Tuning the mean nearest-neighbour distance of NiSi2 (fluorite) by pressure

We look for the pressure at which the mean nearest-neighbour distance of NiSi2 (fluorite) reaches 2.297 Å, within 0.002 Å, using LDA in VASP. The available settings are 0, 2, 4, 6 and 8 GPa, and runs are limited to these.

Starting at 0 GPa, the calculation yields 2.322 Å. So far the result is too high. Given that pressure usually brings the atoms closer together, 2 GPa is the natural next step, and it gives 2.312 Å. Still short of the target, though in the right direction, we continue to 4 GPa and get 2.304 Å. Drawing a straight line through the last two points puts the target near 5.7 GPa. We run the closest available setting, 6 GPa, and get 2.296 Å. This lies within the tolerance of the target, so the search ends after four runs.